# Finding the biaxial strain in the (0001) plane that gives AlInO3 (R3c) the right minimum direct gap

The aim here is to find the biaxial strain in the (0001) plane at which the minimum direct gap of AlInO3 (R3c) reaches 2.215 eV, within 0.020 eV. Calculations with PBEsol in GPAW provide the answer. Because runs can only be performed at -2, -1, 0, +1 and +2 %, the question comes down to choosing among these settings.

Starting at 0 %, the calculation returns 2.411 eV.

The result lies above the target. To find out which way to go, a second run is made at +1 %, and it gives 2.316 eV.

A linear estimate from the last two runs points to roughly +2.1 %, so the next run uses the nearest available setting, +2 %, and yields 2.208 eV.

This result is close enough to the target of 2.215 eV, and the search stops.